The biaxial strain in the (001) plane giving a mean nearest-neighbour distance of 2.7168 Å ± 0.0020 Å for Mg2Si (antifluorite) is sought. Runs are made with r2SCAN+D3(BJ) in GPAW. Only the settings -2.4, -1.6, -0.8 and 0 % are available for calculation.

Starting at 0 %, a value of 2.7284 Å is found. Because stretching a crystal usually moves its atoms apart, and the value obtained so far is too high, the search was moved to -0.8 %. This run gave 2.7166 Å.

The value is within the tolerance, and the search was stopped here, after two runs. For exactly 2.7168 Å, interpolation between runs gives about -0.786 %.